Question: which of the 16 crystals of two elements has a mean nearest-neighbour distance of 2.1761 Å, within 0.0500 Å? The mean nearest-neighbour distance is calculated with SCAN in VASP 6.6.1, one candidate at a time. Candidates and their known mean atomic mass:

```
candidate	structure	mean atomic mass (u)
MoAs	WC type	85.4
CsK	CsCl type	86.0
NbN	I4_1md	53.5
SnO2	Pa-3	50.2
MgPd	CsCl type	65.4
Nb3Ge	Cu3Au type	87.8
InN	wurtzite	64.4
TiRh	CsCl type	75.4
CaSn3	Cu3Au type	99.1
Ti3Hg	Cu3Au type	86.0
TmN	rock salt	91.5
MgSe	zinc blende	51.6
Cs2O	Pnma	93.9
Si5C3	Cmm2	22.1
Si3Ge	P-4m2	39.2
Zr3C2	R3m	59.5
```

Among crystals of two elements, a higher mean atomic mass has mostly gone with a larger mean nearest-neighbour distance in earlier results. The choice of candidate follows this trend.

For Ti3Hg, the first candidate, the mean nearest-neighbour distance is 2.8942 Å.

Too high. Next candidate, lower in mean atomic mass: InN (64.4 u), with 2.1607 Å.

The result matches the target 2.1761 Å, so this is the crystal looked for. The search stops after two runs.